# The lattice parameter a of C4S3N5 (P-1) as a function of pressure

We ask at which pressure the lattice parameter a of C4S3N5 (P-1) reaches 4.0541 Å, within 0.0100 Å, and answer with HSE06+D3(BJ) calculations in the unnamed plane-wave code. Runs are available at 0, 1, 2 and 4 GPa and at no other setting.

At 0 GPa, the first calculation yields 4.1285 Å. The value so far is too high. Since pressure usually shortens the lattice parameters, the search moves to 2 GPa, which gives 3.9886 Å. The last two runs define a straight line that hits the target at about 1.1 GPa. We calculate at the nearest available setting, 1 GPa, which gives 4.0480 Å. That meets the target of 4.0541 Å within the tolerance, and the search stops after three runs.